One of 15 films that contain nitrogen with a surface energy of 2.537 J/m², within a tolerance of 0.070 J/m², is sought. The candidates are calculated in turn with PBE, using CP2K 2026.2.

The mean nearest-neighbour distance of each candidate is known from earlier calculations and is listed in the table below.

```
candidate,crystal structure,film,mean nearest-neighbour distance (Å)
YInN2(110),P4/mmm,9.5 Å,2.3464
Ca2N(11-20),R-3m,9.0 Å,2.3045
TiN(001),rock salt,6.4 Å,2.0621
BN(11-20),wurtzite,3.8 Å,1.4652
NbN(10-10),NiAs type,7.7 Å,2.1587
WMoN(110),I4_1md,6.0 Å,2.0027
Sc2GaN3(010),Immm,4.5 Å,2.1423
ScAlN2(11-20),R3m,8.2 Å,1.9212
Si3N4(0001),P6_3/m,5.9 Å,1.6679
SrSiN2(010),P2_1/c,3.6 Å,1.8594
AlN(10-10),P6_3/mmc,14.3 Å,1.8999
Al2GaP2N(100),I-4m2,5.5 Å,2.1172
HfTiCN(110),P4/mmm,4.5 Å,2.1356
ScN(001),rock salt,6.8 Å,2.2015
HfN(001),rock salt,4.5 Å,2.2047
```

The choice is guided by a trend seen in earlier results for films that contain nitrogen: among them, a larger mean nearest-neighbour distance mostly goes with a lower surface energy.

1. A value of 1.420 J/m² results for ScAlN2(11-20), the first candidate.
2. To raise the result, a crystal with a smaller mean nearest-neighbour distance is required, and BN(11-20), with 1.4652 Å, is selected. It gives 2.496 J/m².

This crystal meets the target of 2.537 J/m² within the tolerance and is thus the one that was sought. The search required two runs.